**A chosen volume per atom for AlInP2 (R3m), reached by varying the strain along [11-20] under uniaxial stress**

The aim is to find the strain along [11-20] under uniaxial stress at which AlInP2 (R3m) has a volume per atom of 22.83 Å³, to within 0.01 Å³. The runs use PET-OMat-S+D3(BJ) in UPET. Calculations can be done at 0, +0.75, +1.5 and +2.25 % and at no other setting.

We start at 0 % and get 22.76 Å³. We are too low at the moment. Since stretching a crystal usually gives it more volume, +1.5 % is the sensible next step. It comes out at 22.90 Å³. The linear estimate from the last two runs is about +0.75 %. The closest available setting is +0.75 %, and it gives 22.83 Å³. This meets the target, and we stop.